We want to find the biaxial strain in the (110) plane at which GeSe2 (I-42d) has a minimum direct gap of 2.260 eV, to within 0.004 eV, using r2SCAN in the unnamed plane-wave code. Runs are only possible at the following settings: -3, -1.5, 0, +1.5 and +3 %.

Starting from +1.5 %, the result is 2.217 eV. Because the result is too low and the trend is not yet known, a second calculation follows at 0 %, with 2.237 eV. A linear estimate based on the last two runs suggests about -1.7 %, so the next run is at -1.5 %, which comes out at 2.259 eV. With that, the result sits within the tolerance of the target, and the search closes after three runs.